Finding the strain along [0001] under uniaxial stress at which MgZnO2 (R-3m) reaches a chosen minimum direct gap

We want to find the strain along [0001] under uniaxial stress at which MgZnO2 (R-3m) has a minimum direct gap of 5.05 eV, within 0.01 eV. The runs are done with PBE0@PBE, using GPAW. The crystal structures were relaxed beforehand with PBE. It is worth stating the constraint explicitly: the only settings available for runs are -1.2, 0, +1.2 and +2.4 %.

At -1.2 %, the starting point, the result is 5.28 eV. With the first run at one end of the range and its value too high, there is only one direction left to search. 0 % comes next and yields 5.26 eV. The step helped but fell short, so we push on to +1.2 %, which yields 5.16 eV. Treating the last two runs as lying on a straight line, the target falls at about +2.5 %. At +2.4 %, the nearest available setting, we find 5.05 eV. With this the target of 5.05 eV is reached within the tolerance, and the search ends after four runs.